Which of 10 crystals that contain sulfur has a band gap of 2.15 eV, within 0.10 eV? Candidates are calculated one at a time with mTASK in VASP. All calculations use structures relaxed earlier with HSE06. Candidates and their known mean atomic mass:

```
candidate    structure  mean atomic mass (u)
CuCSN           P6_3mc                  30.4
AlAuHg2S4        I-42m                  94.2
CdS        zinc blende                  72.2
NaAlHg2S4        I-42m                  72.4
MgS           wurtzite                  28.2
GeS2             I-42d                  45.6
ZnCu2GeS4         Ama2                  49.2
ZnAlPS             R3m                  38.8
Mg2GaAgS4        I-42m                  44.3
Cu2GeS3             Cc                  49.3
```

For crystals that contain sulfur, the band gap is mostly smaller where the mean atomic mass is higher, according to earlier results. The next candidate is chosen on this basis.

CdS comes first and gives 2.91 eV. Next, with a higher mean atomic mass: NaAlHg2S4 (72.4 u), giving 2.18 eV. The search stops here, since this crystal matches 2.15 eV.